Here is how I searched 9 crystals of space group I-4m2 for a band gap of 1.35 eV, to within 0.06 eV. Each candidate was calculated separately with PBE+D3(BJ) in GPAW. The table below lists the volume per atom of each candidate, which I took from earlier calculations.

```
candidate  volume per atom (Å³)
Al2GaN3                   10.97
ZnHg2SeS2                 24.68
In3SbP2                   28.34
Al2GaSb3                  28.95
AlGa2As3                  23.05
Al3As2P                   21.94
Ga3BiAs2                  25.89
Ti2CO2                    12.51
Al3AsP2                   21.11
```

Among crystals of space group I-4m2, a larger volume per atom has mostly gone with a smaller band gap in earlier results. I let that steer which candidate to try.

The first candidate was Al2GaN3. Its band gap is 3.09 eV. That was too high. I tried AlGa2As3 next, with a volume per atom of 23.05 Å³, which is larger, and found 0.86 eV. Following a straight line through the last two results, the target lies at a volume per atom of about 20.40 Å³. The nearest crystal left is Al3AsP2 (21.11 Å³), and its result was 1.46 eV. The last two points, on a straight line, suggest a volume per atom of about 21.47 Å³. Among those left, Al3As2P is nearest with 21.94 Å³. It came out at 1.43 eV. The search has come up empty. From what I have computed so far, and from the rule that steered the search, the volume per atom of the crystal we are after ought to lie between 21.94 Å³ and 23.05 Å³. None of the untried candidates has a value there. For Al3As2P I found 1.43 eV, which is the closest result.